Which of 15 point defects in crystals that contain molybdenum has a change in volume per atom of −1.720 %, within 0.200 %? We calculate the change in volume per atom with PBE+D3(BJ) in VASP, one candidate at a time. The table lists the distance to the site's neighbours for each candidate. These values come from earlier calculations.

```
candidate	crystal structure	defect	mean distance to neighbours (Å)
NbW2MoSe8	Pmm2	Sb-doped, cell of 24 atoms	2.716
TiMoTe2Se2	P-6m2	As-doped, −0.8% biaxial strain in the (0001) plane, cell of 24 atoms	2.560
WMoTeSe3	P3m1	Bi-doped, cell of 36 atoms	2.879
W2Mo2SeS7	P3m1	Te-doped, cell of 48 atoms	2.701
WMoSeS3	P3m1	N-doped, cell of 36 atoms	2.022
ReMo3Se2S6	Cm	8.33% Cl	2.686
WMo3S8	P-6m2	Nb-doped, cell of 48 atoms	2.431
WMo3Se4S4	R3m	P-doped, cell of 24 atoms	2.415
NbMo3Se4S4	P3m1	As-doped, cell of 36 atoms	2.554
MoS2	P6_3/mmc	25% As	2.671
Mo2TeSe3	P3m1	P-doped, cell of 24 atoms	2.401
WMo2Se3S3	Cm	Br-doped, cell of 27 atoms	2.605
MoTeS	P3m1	8.33% I	2.739
ZrNbMo2S8	P3m1	Sb-doped, cell of 36 atoms	2.641
Mo4TeSe3S4	P3m1	In-doped, cell of 36 atoms	2.839
```

Among point defects in crystals that contain molybdenum, earlier results link distance to the site's neighbours and change in volume per atom: those with a larger distance to the site's neighbours mostly have a larger change in volume per atom. This helps us pick.

For Te-doped W2Mo2SeS7, the first candidate, the change in volume per atom is 1.538 %. Too high. We move to a smaller distance to the site's neighbours and pick P-doped WMo3Se4S4, whose distance to the site's neighbours is 2.415 Å. This gives −2.099 %. From a straight line through the two most recent points, a distance to the site's neighbours of about 2.445 Å is expected to meet the target. Among those left, Nb-doped WMo3S8 (2.431 Å) is nearest, and its result is 0.099 %. The search ends here without a match. The results so far and the search rule place the wanted distance to the site's neighbours between 2.415 Å and 2.431 Å. No untried candidate falls in that range. The closest result is that of P-doped WMo3Se4S4, at −2.099 %.